For SiO2 (rutile), the strain along [110] under uniaxial stress is varied until the calculated band gap equals 7.258 eV within 0.020 eV. All runs use HSE06@PBE in GPAW 26.7.0. All structures had first been relaxed using PBE, and these calculations start from the relaxed geometries. Calculations are available only at the settings -1.2, 0, +1.2 and +2.4 %.

The search begins at 0 %, where the result is 7.158 eV.

Since the result is too low and its dependence on the setting is not yet known, a second calculation is made at +1.2 %, giving 7.046 eV.

From the last two runs, a linear estimate puts the target at roughly -1.1 %. At -1.2 %, the nearest setting available, the result is 7.263 eV.

This meets the target of 7.258 eV within the tolerance, and the search concludes after three runs.